Which of 10 crystals of space group R3m that contain nitrogen has a mean nearest-neighbour distance of 2.3644 Å, within 0.0100 Å? The mean nearest-neighbour distance is calculated with PBE in CP2K 2026.2, one candidate at a time. Each candidate comes with a known mean atomic mass:

| candidate | mean atomic mass (u) |
|---|---|
| Ga4Sb2PN | 70.9 |
| Ti2NbN2 | 43.3 |
| In4As2PN | 81.8 |
| B4As2PN | 29.8 |
| Ga4AsP2N | 53.7 |
| In4Sb2PN | 93.5 |
| ZrNbSiN | 56.6 |
| Ga4As2PN | 59.2 |
| Al4As2PN | 37.8 |
| TiTaCN | 63.7 |

In earlier results for crystals of space group R3m that contain nitrogen, those with a higher mean atomic mass mostly had a larger mean nearest-neighbour distance. This rule shapes which candidate comes next.

We start with ZrNbSiN. The calculation gives 2.3450 Å. The result is too low. The next pick is Ga4As2PN, with a higher mean atomic mass of 59.2 u. It returns 2.2747 Å. The guide misleads here. The result for Ga4As2PN moved away from the target, showing that the mean atomic mass is not everything. We keep going. With the value too low, Ga4Sb2PN comes next for its higher mean atomic mass of 70.9 u, and it gives 2.3589 Å. The result falls within the tolerance. This is the crystal the search set out to find.